Biaxial strain in the (010) plane as a route to a target strain normal to the plane in Cd5Hg3Te8 (Pm)

The question here is the biaxial strain in the (010) plane at which Cd5Hg3Te8 (Pm) attains a strain normal to the plane of 2.685 %, within 0.300 %, and it is answered by calculations with Stillinger-Weber in LAMMPS. Runs could be performed at -3, -1.5, +1.5 and +3 % and at no other settings.

To begin with, a run at +3 % gives -2.550 %.
The value so far was too low. Since a crystal that is stretched in a plane usually gets thinner across it, the next run moved to -1.5 %, which gave 1.369 %.
By a linear estimate from the last two runs, the target lies at about -3.0 %. At -3 %, the nearest setting available, the value is 2.842 %.
Since this is within the tolerance of the target value, the search was complete after three runs.